At which share of P replaced by N does the lattice parameter a of InP (zinc blende) come to 5.86 Å, within a tolerance of 0.04 Å? To answer this, a series of PET-OMAD-S calculations was run in UPET. Calculations are available only at 0, 25, 50, 75 and 100 %, so the answer can be given only in terms of these settings.

Starting at 100 %, the first run returns 4.99 Å. With the first run at one end of the range producing a value that was too low, only settings lying on one side were left to examine. Of these, 50 % came next, and the result was 5.43 Å. A linear estimate from the two latest runs gives about 1 % for the target, and the nearest available setting, 0 %, produces 5.88 Å. The target is met at 0 %, where the value comes to 5.88 Å, and three runs were needed in all.